## Control of the effective electron mass of LaTaO4 (P2/c) through the strain along [001] under uniaxial stress

I searched for the strain along [001] under uniaxial stress at which the calculated effective electron mass of LaTaO4 (P2/c) equals 1.559 mₑ within 0.004 mₑ. All runs used PBEsol in the unnamed code. I could run the calculations only at the following settings: -1, -0.5, 0, +0.5 and +1 %.

The starting point was 0 %, where the value came out as 1.602 mₑ. The value was too high. Since one run alone does not indicate the direction, a second run followed at −1 %, giving 1.560 mₑ. The result meets the target of 1.559 mₑ within the tolerance, which ended the search after two runs.